Candidates: 12 crystals of space group Pm. Target: a density of 2.7 g/cm³, within 0.2 g/cm³. Method PET-MAD-S 1.6+D3(BJ), code UPET, one candidate per run. The following table gives the known mean atomic mass of every candidate.

```
candidate    mean atomic mass (u)
W2SeS3                      90.47
Y4AlGa3N8                   43.99
Al5GaAs6                    54.51
GaInS2                      62.17
In4TeS3                     85.38
WMoSeS3                     75.82
BiSb3Te2Se4                114.53
GaInTe2                    109.94
Al5GaP6                     32.54
AlInB6P4N4                  24.16
GaInSe2                     85.62
MoSeS                       68.99
```

The choice follows a trend seen in earlier results for crystals of space group Pm: where the mean atomic mass is higher, the density is mostly higher.

The search starts with In4TeS3, which gives 5.5 g/cm³.

The result exceeds the target. Next is a crystal with a lower mean atomic mass, Al5GaP6 (32.54 u), which gives 2.7 g/cm³.

This is the crystal sought, and the search ends.